**Finding the pressure that gives TaVO5 (P2/m) the wanted density**

Here we search for the pressure at which the density of TaVO5 (P2/m) equals 6.20 g/cm³ to within 0.03 g/cm³, using PBEsol in VASP 6.6.1. Calculations are only available at the following settings: 0, 2.5, 5 and 10 GPa.

The starting point is 2.5 GPa, with a result of 6.07 g/cm³.

The value so far is too low. Since pressure raises the density, the next setting to try is 5 GPa, which gave 6.20 g/cm³.

This meets the target of 6.20 g/cm³ within the tolerance, so no further runs are needed.